Target: a Debye temperature of 339 K, within 10 K, among 10 crystals of space group R3m. Candidates are calculated one at a time with GFN1-xTB in tblite.

For each candidate, the mean nearest-neighbour distance is already available from earlier calculations. Values are listed below.

| candidate | mean nearest-neighbour distance (Å) |
|---|---|
| AlGa4As5 | 2.4727 |
| Si4Ge5Sn | 2.4674 |
| Ga5SbAs2P2 | 2.4754 |
| Al3Ga4As7 | 2.4460 |
| GaB4N5 | 1.5844 |
| Ga7SbAs5P | 2.4937 |
| Ga5As2P3 | 2.4534 |
| Al2In3P5 | 2.4841 |
| AlInP2 | 2.4344 |
| B4SbAs2P | 2.0314 |

Earlier results for crystals of space group R3m show that those with a larger mean nearest-neighbour distance mostly have a lower Debye temperature. This guides the choice of candidates.

Candidate 1, AlGa4As5: Debye temperature 286 K. Below target. AlInP2, whose mean nearest-neighbour distance is smaller at 2.4344 Å, gives 333 K. This is the crystal that was sought. The search ends.